# Matching a set effective hole mass: survey of crystals that contain silicon

Which of 10 crystals that contain silicon has an effective hole mass of 2.585 mₑ, within 0.070 mₑ? Candidates are calculated one by one, using PBE in VASP.

Earlier calculations give the following values of band gap for the candidates.

| candidate | band gap (eV) |
|---|---|
| HfSi2GeO8 (I-4m2) | 1.313 |
| Hf5SiN8 (I-4) | 1.800 |
| Zr3SiGe2N8 (C2) | 1.583 |
| Si3SnO8 (Pmm2) | 3.074 |
| Si3Ge (Pmn2_1) | 0.439 |
| Al2SiO5 (P-1) | 5.403 |
| SiGe2Sn3C6 (Cm) | 1.170 |
| Si5C3 (C2/c) | 0.421 |
| Si2GeSnO8 (Cmm2) | 2.098 |
| TiSiC2 (Cm) | 0.995 |

Among crystals that contain silicon, a larger band gap has generally gone with a larger effective hole mass in earlier results, and the search is steered accordingly.

The first calculation, for Si3Ge, yields 0.229 mₑ. This is below the target, so a crystal with a larger band gap was chosen next: Al2SiO5, whose band gap is 5.403 eV. It gives 2.551 mₑ. That identifies the crystal sought. The search is complete after two runs.